## Finding a set band gap among crystals of space group Amm2

Task: among 11 crystals of space group Amm2, find one with a band gap of 1.028 eV, within 0.050 eV. Method: r2SCAN. Program: VASP 6.6.1. One candidate per run. The candidates and their mean nearest-neighbour distance, as known from earlier calculations, are as follows.

| candidate | mean nearest-neighbour distance (Å) |
|---|---|
| Nb3Ag2TeS6 | 2.4930 |
| Pb7C | 2.7066 |
| Nb2Mo2Si5Ge3 | 2.6591 |
| Cu4SeS | 2.2430 |
| Al8Sb6AsP | 2.5478 |
| Zn3CdSeS3 | 2.3886 |
| TaNb4W2Mo3 | 2.7450 |
| SrCa3Zn2P4 | 2.4777 |
| GaInCd4Ag2Se8 | 2.5634 |
| SrCa3Zn2N4 | 2.0703 |
| Si3SnC4 | 1.9144 |

For crystals of space group Amm2, earlier results link mean nearest-neighbour distance and band gap. A larger mean nearest-neighbour distance mostly comes with a smaller band gap. The choice below follows this. Start with TaNb4W2Mo3. The run gives 0.000 eV. This is too low. The next choice is Cu4SeS, whose mean nearest-neighbour distance is smaller, at 2.2430 Å. It gives 0.000 eV. Too low. So the next candidate has a smaller mean nearest-neighbour distance. This is Si3SnC4, at 1.9144 Å. Result: 1.144 eV. The result is too high. Next is a crystal with a larger mean nearest-neighbour distance: SrCa3Zn2N4, with 2.0703 Å. It gives 1.027 eV. The result is within the tolerance. This crystal is the answer. The search took four runs.